Search among crystals of space group P-43m that contain selenium for a given formation energy

We search 12 crystals of space group P-43m that contain selenium for a formation energy of -0.780 eV/atom, within 0.030 eV/atom. One candidate is calculated at a time, with PBE in VASP. Each candidate's mean atomic mass is already known. It is listed below.

| candidate | mean atomic mass (u) |
|---|---|
| ZnBe3Se4 | 51.0 |
| CdNiAu3Se4 | 119.8 |
| TaCu3Se4 | 85.9 |
| Rb4MoSe4 | 83.7 |
| Cd4Se3S | 89.8 |
| VCu3Se4 | 69.7 |
| NaLi4Ag3Se4 | 57.5 |
| ZnCd3Se4 | 89.8 |
| Zn4Se3S | 66.3 |
| Hg4TeSe3 | 145.9 |
| CdNiAg3Se4 | 90.1 |
| Na3YMgSe4 | 55.3 |

For crystals of space group P-43m that contain selenium, earlier results link the two properties. Those with a higher mean atomic mass mostly have a higher formation energy. The next candidate is chosen on this basis.

First candidate: CdNiAu3Se4. Result: 0.012 eV/atom. Too high. We pick a candidate with a lower mean atomic mass, Na3YMgSe4 (55.3 u). The result is -1.126 eV/atom. A straight line through the last two results points to a mean atomic mass of about 74.9 u. So VCu3Se4, with 69.7 u, is next. This gives -0.495 eV/atom. A linear estimate from the last two results gives a mean atomic mass of about 63.2 u. The closest remaining candidate is Zn4Se3S, at 66.3 u. The result is -0.724 eV/atom. This is too high. So a crystal with a lower mean atomic mass is next: NaLi4Ag3Se4, with 57.5 u. It gives -0.775 eV/atom. This is the one that was looked for. The search stops after five runs.